For PbTiO3 (cubic perovskite), the pressure is to be found at which the shortest interatomic distance comes to 1.954 Å ± 0.003 Å. Each setting is calculated with r2SCAN in the unnamed plane-wave code. Within this protocol, a run can be made at each of 0, 1.8, 4.2, 9, 18, 30, 45 and 60 GPa, and at no setting outside this list.

At 0 GPa, the starting point, the calculation gives 1.968 Å. So far the result is too high. It is known that pressure usually brings the atoms closer together. The search therefore continues with 1.8 GPa, and the calculation returns 1.962 Å.

A straight line through the last two runs reaches the target at about 4.2 GPa. The nearest available setting is 4.2 GPa, which gives 1.954 Å. This value satisfies the tolerance, so the protocol stops at this point.